## Tuning the density of Ba2SO (R-3m) by biaxial strain in the (0001) plane

At which biaxial strain in the (0001) plane does the density of Ba2SO (R-3m) reach 4.84 g/cm³, within 0.01 g/cm³? PBE+D3(BJ) calculations in CP2K answer this. Only -1, 0, +1 and +2 % are available as settings for the runs.

At +1 %, the first result is 4.91 g/cm³. The current result is too high. Because stretching a crystal usually lowers its density, the step goes to +2 %. It gives 4.85 g/cm³. The result is close enough to 4.84 g/cm³, and the search ends here.